The aim of this part of the work was to locate the pressure for which the lattice parameter a of Ni (bcc) equals 2.7416 Å within a tolerance of 0.0020 Å. The calculations were carried out with PET-MAD-S 1.6 in UPET. Since runs are possible only at 0, 2.5, 5 and 10 GPa, the answer is restricted to these values.

Starting at 0 GPa, we obtain 2.7519 Å. It is known that pressure usually shortens the lattice parameters. As the current result was too high, this pointed to 5 GPa as the next setting, and the run there gave 2.7315 Å. Drawing a straight line through the last two points suggests that the target is reached at roughly 2.5 GPa. At the nearest available setting, 2.5 GPa, the calculation yields 2.7414 Å. The result is thus within the tolerance, and the search concluded after three runs in total.

The table below lists all of the runs described above in the order in which they were performed.

```
pressure (GPa)   a (Å)
0               2.7519
5               2.7315
2.5             2.7414
```